## Finding the strain along [1-100] under uniaxial stress that gives Ti2Sn2SeS7 (P3m1) a set volume per atom

Target: a volume per atom of 20.972 Å³ for Ti2Sn2SeS7 (P3m1), within 0.010 Å³. Calculations with PET-OMat-S+D3(BJ) in UPET 0.3.1 search over strain along [1-100] under uniaxial stress. Available settings for runs: -1.6, -0.8, 0, +0.8 and +1.6 %, and none in between.

Run one: 0 %, with 21.135 Å³. Because stretching a crystal usually gives it more volume, a value that is too high points to -1.6 %. That setting gives 20.977 Å³. That meets the target of 20.972 Å³ within tolerance. The search stops here, after two runs.